The question is which of 11 crystals of space group Cm has a volume per atom of 12.6 Å³, within 0.1 Å³. I calculated the volume per atom for one candidate at a time, with rigid-ion Morse in LAMMPS.

The candidates and their known mean atomic mass:

| candidate | mean atomic mass (u) |
|---|---|
| Li4SiGeO6 | 19 |
| ZrGe3O8 | 36 |
| Al4Si2GeSnO14 | 26 |
| Mg2TiSn3O10 | 38 |
| Ti3GeO8 | 29 |
| MgZn2O3 | 34 |
| Zn4GeSn3O12 | 44 |
| MgSnO3 | 38 |
| MgZn4O5 | 37 |
| MgZnSi2GeO8 | 27 |
| Ba3Al2SnO8 | 51 |

I went by a trend seen in earlier results for crystals of space group Cm. Those with a higher mean atomic mass mostly have a larger volume per atom. The first candidate is Ti3GeO8. Its volume per atom comes out as 11.1 Å³. The value is too low. Next came MgZn4O5, with a higher mean atomic mass of 37 u. That gives 11.7 Å³. A straight line through the last two points suggests a mean atomic mass of about 49 u. So I took Ba3Al2SnO8, at 51 u, the closest remaining match. That gives 13.6 Å³. The linear estimate from the last two results points to a mean atomic mass near 44 u. The closest remaining candidate is Zn4GeSn3O12, with 44 u. Its result is 16.0 Å³. With Zn4GeSn3O12, the rule of thumb failed. Other factors besides mean atomic mass matter here. Since the value was above the target, Mg2TiSn3O10 was tried next, with a lower mean atomic mass of 38 u. The result was 12.6 Å³. This is the one. The search among the crystals stops here.